Among 13 crystals that contain molybdenum, one with a formation energy of -1.00 eV/atom within 0.04 eV/atom is sought. PBE+D3(BJ) calculations in GPAW treat one candidate at a time.

Known volume per atom of the candidates, from earlier calculations:

| candidate | volume per atom (Å³) |
|---|---|
| TiMoTeSe3 (P3m1) | 21.248 |
| Nb2Mo2Se7S (P3m1) | 20.064 |
| TaMoTe2S2 (P-6m2) | 20.995 |
| TaW2MoS8 (P3m1) | 17.689 |
| NbMo3Se7S (P3m1) | 19.654 |
| Mo2Se3S (P2/m) | 19.074 |
| VMoSeS3 (P3m1) | 17.413 |
| HfW2MoSe4S4 (Pm) | 19.240 |
| VMo3S8 (P-6m2) | 17.063 |
| ReMo3S8 (Pmm2) | 17.123 |
| ReW2MoTe8 (Pm) | 24.311 |
| ReMoTe4 (P-3m1) | 24.041 |
| W3MoTe2Se4S2 (Pm) | 20.227 |

Among crystals that contain molybdenum, a larger volume per atom has mostly gone with a higher formation energy in earlier results. The choice of the next candidate relies on this, within crystals that contain molybdenum only.

The first candidate is W3MoTe2Se4S2, with a formation energy of -0.56 eV/atom. Above target, so a smaller volume per atom is needed. VMo3S8, at 17.063 Å³, gives -1.01 eV/atom. The value lies within the tolerance, so this crystal is the answer to the search.